Task: find which of 12 films with (100) faces has a surface energy of 0.34 J/m², within 0.08 J/m². The surface energy is calculated for one candidate at a time with PBE in GPAW. Starting point: mean nearest-neighbour distance per candidate, from earlier calculations.

| candidate | crystal structure | film | mean nearest-neighbour distance (Å) |
|---|---|---|---|
| ZrTiSi2(100) | Pmn2_1 | 7.5 Å | 2.51 |
| BaSn(100) | Cmcm | 10.7 Å | 3.27 |
| NiPdGe2(100) | Pmn2_1 | 7.1 Å | 2.39 |
| Sn2SeS(100) | Pmn2_1 | 6.2 Å | 2.57 |
| Al2GaSbAs2(100) | I-4m2 | 8.4 Å | 2.51 |
| Nb2TeC(100) | Imm2 | 4.8 Å | 2.25 |
| Ti3Ta2NbC6(100) | C2/m | 4.7 Å | 2.15 |
| KNaSe(100) | Pnma | 8.1 Å | 2.98 |
| KZn2Ga2(100) | P4/nmm | 8.9 Å | 2.78 |
| TiMo(100) | Cmmm | 6.3 Å | 2.59 |
| PdSi(100) | Pnma | 8.4 Å | 2.43 |
| PtGe2(100) | Pnnm | 14.6 Å | 2.50 |

Guiding rule, from earlier results for films with (100) faces: the mean nearest-neighbour distance and the surface energy mostly move in opposite directions, so a larger mean nearest-neighbour distance points to a lower surface energy.

The first candidate is Nb2TeC(100). Its surface energy comes out as 0.99 J/m².

Since the result is above target, PdSi(100) is chosen for its larger mean nearest-neighbour distance of 2.43 Å. It gives 1.47 J/m².

Against the rule of thumb, the result for PdSi(100) increased the distance to the target. Mean nearest-neighbour distance does not account for everything, so further candidates are calculated. Since the result is above target, KZn2Ga2(100) is chosen for its larger mean nearest-neighbour distance of 2.78 Å. It gives 0.48 J/m².

The value exceeds the target. Next is KNaSe(100), which has a larger mean nearest-neighbour distance (2.98 Å). Result: 0.40 J/m².

The search ends here with this crystal. Total: four runs.